For SrO (rock salt), the question is what share of Sr replaced by Mg gives a bulk modulus of 112.9 GPa, within 2.0 GPa. Runs at different settings were calculated in VASP 6.6.1 with PBEsol. It should be kept in mind that runs are possible only at 0, 25, 50 and 75 %.

At 25 %, the first calculation gives 101.7 GPa. The value is below the target. Since a single run does not show the direction, a second run at 0 % is needed, and it gives 93.9 GPa. Drawing a straight line through the last two results puts the target at about 61 %. The closest available setting is 50 %, and there the value is 112.2 GPa. The result is within the tolerance, so the search is complete after three runs.